Which biaxial strain in the (0001) plane gives ZrWC2 (P-6m2) the volume per atom we want?

The task is to find the biaxial strain in the (0001) plane at which ZrWC2 (P-6m2) has a volume per atom of 12.30 Å³, within 0.04 Å³. I use revPBE in GPAW for the calculations. You can choose among -2, -1, 0, +1 and +2 %, since these are the settings at which runs can be done.

The first calculation is at -2 %. It gives 11.52 Å³. The value so far is too low. Since stretching a crystal usually gives it more volume, I know which side to search on, and I try 0 % next. It gives 11.92 Å³. Drawing a straight line through the last two results, I expect the target near +1.9 %. I run the closest available setting, +2 %, and get 12.32 Å³. That is close enough to 12.30 Å³, and the search ends.

The following table gathers the runs described above, listed in the order I ran them.

```json
[
  {"strain (%)": -2, "volume per atom (Å³)": 11.52},
  {"strain (%)": 0, "volume per atom (Å³)": 11.92},
  {"strain (%)": 2, "volume per atom (Å³)": 12.32}
]
```